Picking one of the crystals that contain indium by its minimum optical phonon frequency

The goal is a minimum optical phonon frequency of 107.70 cm⁻¹, within 4.00 cm⁻¹. The candidates are 12 crystals that contain indium. We compute them one by one using PBEsol in the unnamed plane-wave code.

The table below lists the volume per atom for each candidate. These values come from earlier calculations.

| candidate | volume per atom (Å³) |
|---|---|
| Al2GaInSb4 (P3m1) | 30.314 |
| Ca2In2O5 (Ima2) | 14.035 |
| AlGa3InAs5 (R3m) | 23.776 |
| InNi2Ag (F-43m) | 14.261 |
| AlGa2InP4 (Amm2) | 21.423 |
| Sc4AlInN6 (Pm) | 10.950 |
| In3Rh2 (P-3m1) | 18.869 |
| Zn2AlInO5 (P6_3/mmc) | 11.363 |
| In3Ag2 (P-3m1) | 22.260 |
| InNi2PO6 (R3) | 9.611 |
| Al3InAsP3 (Pmm2) | 22.178 |
| Al3GaInN5 (R3m) | 11.608 |

Among crystals that contain indium, earlier results link the two properties. A larger volume per atom mostly comes with a lower minimum optical phonon frequency. That guides the next choice. Take InNi2Ag first. It gives 137.05 cm⁻¹. The value is above the target. Next comes a crystal with a larger volume per atom: In3Rh2, at 18.869 Å³. Its result is 105.15 cm⁻¹. That is close enough to the target. This crystal is the one, and it took two runs to find.